Search over share of Mg replaced by Cd for the target lattice parameter c of CaMg2Sb2 (P-3m1)

The goal is the share of Mg replaced by Cd that brings the lattice parameter c of CaMg2Sb2 (P-3m1) to 7.3762 Å, with a tolerance of 0.0004 Å. The runs use LDA in GPAW. For this question, the workflow performs runs at 0, 25, 50, 75 and 100 % and at no intermediate setting.

At 75 %, the first calculation yields 7.3753 Å. To find the direction after a result below the target, we run at 25 % and obtain 7.3619 Å.

The last step went the wrong way, so the next run moves to the other side, to 100 %. It gives 7.3774 Å. The search ends without a match. 75 % and 100 % are adjacent settings whose results enclose the target of 7.3762 Å, but neither lies within the tolerance. The best result comes from 75 %, which gives 7.3753 Å. Interpolating linearly, the target corresponds to about 86 %.